## Finding the right share of S replaced by Te for a chosen lattice parameter c in Cd3SeS2 (Cm)

At which share of S replaced by Te does the lattice parameter c of Cd3SeS2 (Cm) reach 10.1518 Å, within 0.0300 Å? Calculations with r2SCAN in VASP can answer this. Runs were possible at a fixed set of settings only. These were 0, 25, 50, 75 and 100 %.

The search begins at 75 %, with a result of 10.5859 Å.

That is too high. One run does not show which way to go, so we try 50 %. It gives 10.3846 Å.

A straight line through the last two runs hits the target at about 21 %. The nearest available setting is 25 %. It gives 10.2137 Å.

The value moved toward the target but stopped short. The next run, at 0 %, gives 10.0436 Å.

So the search stops here. The results for 0 % and 25 %, which are neighbours, enclose 10.1518 Å. Still, neither is within the tolerance. The closer result belongs to 25 %: 10.2137 Å. A straight line between the two would meet the target at about 16 %.

The following table gathers the runs described above, in the order they were done.

| share replaced (%) | c (Å) |
|---|---|
| 75 | 10.5859 |
| 50 | 10.3846 |
| 25 | 10.2137 |
| 0 | 10.0436 |